The question is which of 10 crystals of space group Immm has a band gap of 1.34 eV, within 0.08 eV. The band gap is calculated with PBEsol in FLEUR, one candidate at a time. The geometries come from a prior relaxation with PBE.

The table gives the known mean atomic mass of each candidate.

```
candidate,mean atomic mass (u)
TiSi3O8,21.68
TiGe2,64.38
Zr3C2N,51.95
Si3SnO8,27.58
Mn2Pt,101.65
TiSn3O8,44.33
Na2PtO2,54.61
TiGe3O8,32.81
MgHfB4,41.01
Hf2SiSnO8,52.65
```

Among crystals of space group Immm, a higher mean atomic mass has mostly gone with a smaller band gap in earlier results. That guided the choice here. Mn2Pt comes first. The calculation gives 0.00 eV. The result is below the target, so I took Na2PtO2, with a lower mean atomic mass of 54.61 u. It gives 1.34 eV. This crystal is the one being sought, so the search ends after two runs.